# A target formation energy among crystals of space group C2/m

The question here is which of 11 crystals of space group C2/m has a formation energy of -2.622 eV/atom, within 0.070 eV/atom. The formation energy is calculated for one candidate at a time with PBE+U in VASP 6.6.1. Already known for every candidate, the mean atomic mass is given in the following table.

```
candidate    mean atomic mass (u)
V3ZnAg4O8                    48.6
Na2ScCoF7                    25.7
K2Nb4Mn2O13                  36.6
K2CoS2O6                     27.0
Cs4K2Mn2O5                   61.5
KCoMo2O8                     34.8
Li4V3Ag2F18                  27.3
Cs2Fe3AgF12                  42.7
LiZr2FeF11                   30.3
Sr6FeIr2O12                  55.1
Na5Cr2F13                    23.3
```

The choice is guided by earlier results for crystals of space group C2/m, where the formation energy is mostly higher when the mean atomic mass is higher. Starting the search, Na2ScCoF7 is calculated first and gives -3.308 eV/atom. This is too low, so the next candidate should have a higher mean atomic mass. The choice is K2Nb4Mn2O13, whose mean atomic mass is 36.6 u, and it gives -2.793 eV/atom. A linear estimate based on the last two results points to a mean atomic mass of about 40.2 u, so Cs2Fe3AgF12, whose mean atomic mass of 42.7 u is nearest among those left, is calculated next. It gives -2.654 eV/atom. This crystal is therefore the one the search was looking for, and the search ends after three runs.